## Crystals of space group Immm that contain tin: selection by mean nearest-neighbour distance

The task is to find which of 8 crystals of space group Immm that contain tin has a mean nearest-neighbour distance of 2.82 Å, within 0.03 Å. Single-candidate runs with r2SCAN in VASP are used. Known mean atomic mass of the candidates:

```
candidate   mean atomic mass (u)
NbV2SnO8                      37
CuAu3Sn2                     149
NbVSn2O8                      42
MgSn2S3                       60
CuAg3Sn2                     104
NiCuAg2Sn2                    96
SnPb4S5                      111
ZrSn3O8                       48
```

For crystals of space group Immm that contain tin, earlier results indicate that the mean nearest-neighbour distance is mostly larger when the mean atomic mass is higher. This is used to select candidates.

The search begins with MgSn2S3, for which the calculated mean nearest-neighbour distance is 2.71 Å.

This is too low, so a crystal with a higher mean atomic mass is next: NiCuAg2Sn2, with a mean atomic mass of 96 u. It gives 2.66 Å.

The result for NiCuAg2Sn2 moved away from the target, against the rule of thumb. The mean atomic mass is therefore not all that counts. The search continues. Since the result falls short of the target, the search turns to SnPb4S5, whose mean atomic mass is higher, at 111 u. Its result is 2.96 Å.

Linear estimate from the last two points: target at a mean atomic mass of about 104 u. Closest remaining candidate: CuAg3Sn2, at 104 u. Result: 2.80 Å.

This meets the target within the tolerance, and the search among the crystals ends here.